# Setting the density of TiTaNbC3 (P3m1) through the choice of biaxial strain in the (10-10) plane

Question: at which biaxial strain in the (10-10) plane does the density of TiTaNbC3 (P3m1) reach 9.28 g/cm³, within 0.01 g/cm³? We answer it with calculations using LDA in the unnamed code. The available settings are 0, +0.75, +1.5 and +2.25 %. There are no runs at any other setting.

The first run is at +0.75 % and gives 9.38 g/cm³. The value so far is too high. Since stretching a crystal usually lowers its density, the next setting to try is +1.5 %, on the side that this points to. It gives 9.28 g/cm³. That is close enough to 9.28 g/cm³, within the tolerance, so the search ends after two runs.